We want the pressure at which HfW2N3 (P-3m1) has a density of 15.03 g/cm³, to within 0.04 g/cm³, and we find it with PBE calculations in SIESTA. The choice is limited to the settings that can actually be calculated, namely 0, 4, 8 and 16 GPa.

A first calculation at 8 GPa yields 15.39 g/cm³.

The value so far is too high. Since pressure raises the density, the next setting to try is 4 GPa, which gives 15.22 g/cm³.

On a straight line through the last two points, the target sits at about -0.5 GPa. The closest setting available is 0 GPa, with a result of 15.03 g/cm³.

That is close enough, and the search ends.

The table below lists every run described above, in the order in which they were made.

```
pressure (GPa)  density (g/cm³)
8                         15.39
4                         15.22
0                         15.03
```